**Finding the biaxial strain in the (001) plane at which AlTlH4 (I4/mcm) reaches the wanted volume per atom**

For AlTlH4 (I4/mcm), I look for the biaxial strain in the (001) plane at which the volume per atom comes to 12.560 Å³, within 0.030 Å³, using PBE in VASP. Keep in mind that the setup allows 0, +1.5, +3 and +4.5 % and nothing else.

My first run is at 0 %. It gives 12.149 Å³. At this point the result is too low, and stretching a crystal usually gives it more volume. That points to +1.5 %, and the run there gives 12.359 Å³. Drawing a straight line through the last two results, I expect the target near +2.9 %. I run the nearest available setting, +3 %, and get 12.576 Å³. At +3 % I get 12.576 Å³, which is within range of 12.560 Å³. That takes three runs.